## Searching crystals of space group Cmm2 for a given Young's modulus

Of 12 crystals of space group Cmm2, one is sought whose Young's modulus is 312.4 GPa, within 10.0 GPa. Runs use PET-MAD-S 1.6 in UPET, one candidate after another.

Each candidate has a known volume per atom from earlier calculations. They are as follows.

| candidate | volume per atom (Å³) |
|---|---|
| NaYCu5Ir5 | 15.612 |
| HfSi3Ge2C2 | 16.039 |
| Si3Ge2PbC2 | 17.012 |
| Si21GeSn2 | 22.549 |
| WSiGe2O8 | 9.537 |
| TaCu3As2I2 | 25.378 |
| Mg5Cd3S8 | 23.652 |
| Si21Ge2Sn | 22.084 |
| Al3GaSb2As2 | 26.029 |
| Zr2GeSn2C3 | 18.936 |
| TiGe2SnO8 | 10.267 |
| ZnCd3Te2S2 | 28.352 |

Earlier results for crystals of space group Cmm2 show that those with a larger volume per atom mostly have a lower Young's modulus. This guides the choice here, though the rule is drawn from crystals of space group Cmm2 only.

1. For ZnCd3Te2S2, the first candidate, the Young's modulus is 47.0 GPa.
2. Below the target, so the search moves to a smaller volume per atom. TiGe2SnO8, with 10.267 Å³, gives 312.3 GPa.

That result meets the target of 312.4 GPa, and the search stops after two runs.